This search looks for the pressure at which the lattice parameter a of Cs2NaInI6 (P4/mmm) hits 6.03 Å to within 0.01 Å, using PET-MAD-S 1.6 as implemented in UPET. Runs are possible only at 0, 0.5, 1 and 1.5 GPa.

A first calculation at 1 GPa yields 5.97 Å. The current result is too low. It helps to recall that pressure usually shortens the lattice parameters. Following that, we moved to 0 GPa, with a result of 6.09 Å.

Fitting a straight line to the last two runs gives an estimate of about 0.50 GPa. We take 0.5 GPa, as close as we can get, and obtain 6.03 Å. That meets the target of 6.03 Å within the tolerance, so no further runs are needed.